**Finding the biaxial strain in the (001) plane that gives Cu3AgO2 (Cmce) its wanted volume per atom**

The task: find the biaxial strain in the (001) plane that gives Cu3AgO2 (Cmce) a volume per atom of 14.131 Å³, within 0.004 Å³. We use r2SCAN in VASP. Only the settings -2, -1, 0, +1 and +2 % are available for a run, and the search stays within them.

At 0 %, the first calculation yields 14.210 Å³. At this point the value is too high. The next run uses -2 %, because stretching a crystal usually gives it more volume, and it gives 14.131 Å³. The search ends here, since the result matches 14.131 Å³ within the tolerance.